Suppose we need the volume per atom of PbS (rock salt) to be 27.3 Å³, to within 0.1 Å³. At which share of Pb replaced by Sn does that happen? Calculations with MACE-MPA-0 in MACE can tell us. In this tutorial, the only settings we can run are 0, 25, 50, 75 and 100 %.

At 50 %, the first run comes out at 26.2 Å³. Too low so far. One run is not enough to tell the direction, so the next calculation is at 100 %, giving 25.1 Å³. Because the last step took us away from the target, the next setting is 25 %, on the opposite side, giving 26.7 Å³. The last step went the right way but not far enough, so we go further, to 0 %. This gives 27.3 Å³. That is within the tolerance of the target, so the search is finished.